Finding a crystal with a chosen minimum direct gap among crystals that contain aluminium

Out of 12 crystals that contain aluminium, the goal is one with a minimum direct gap of 2.41 eV, within 0.08 eV. Candidates are calculated one after another with PBE in VASP. The volume per atom of every candidate is available from previous calculations, listed below.

```
candidate,structure,volume per atom (Å³)
AlInO3,P6_3/mmc,11.3
AlBiO4,P6_3mc,26.3
Al3Ga2As2P3,Cm,21.9
Al3Ga2InAs6,P31m,24.5
AlIn3P4,Amm2,24.9
Al2InP3,P3m1,22.6
YAl2BiO6,R32,10.7
GaAl3As4,Pm,23.6
Al3Ga3As5N,Pmm2,21.3
BaAl2SnO6,Imm2,11.5
Al2GaSbAs2,I-4m2,25.8
Al7GaN8,Pm,10.8
```

A rule of thumb from earlier work on crystals that contain aluminium: where the volume per atom is larger, the minimum direct gap is mostly smaller. This guides the choice here.

I started with YAl2BiO6, which gives 2.68 eV.

We are above the target, so I chose BaAl2SnO6, which has a larger volume per atom (11.5 Å³). The calculation gives 0.98 eV.

Too low. A smaller volume per atom should help, so Al7GaN8 is next, with a volume per atom of 10.8 Å³, and it gives 3.69 eV.

That is too high, so the next candidate should have a larger volume per atom: AlInO3, with 11.3 Å³. It gives 2.45 eV.

So this crystal is the one, found after four runs.